Sought: which of 10 crystals that contain selenium has a density of 6.3 g/cm³, within 0.1 g/cm³. The density is calculated with MS-B86bl in VASP, one candidate at a time. Known in advance for all candidates is the mean atomic mass, given in the following table.

```
candidate,mean atomic mass (u)
SnPbTeSe (Pm),133.1
Li2InSbSe4 (I-4m2),70.8
SnPbTeSe (Pc),133.1
CdSe (rock salt),95.7
SnPbSe2 (R3m),121.0
GaSe (rock salt),74.3
GaCuSe2 (I-42d),72.8
InSe (rock salt),96.9
LiSbSe2 (I4_1/amd),71.7
CdHgSeS (P3m1),106.0
```

Previous results for crystals that contain selenium indicate that a higher mean atomic mass mostly comes with a higher density. Candidates were chosen with this in mind. For GaCuSe2, taken first, the density is 5.4 g/cm³. The value lies below the target. A higher mean atomic mass is therefore sought, and CdHgSeS, at 106.0 u, gives 6.3 g/cm³. The crystal sought has been found.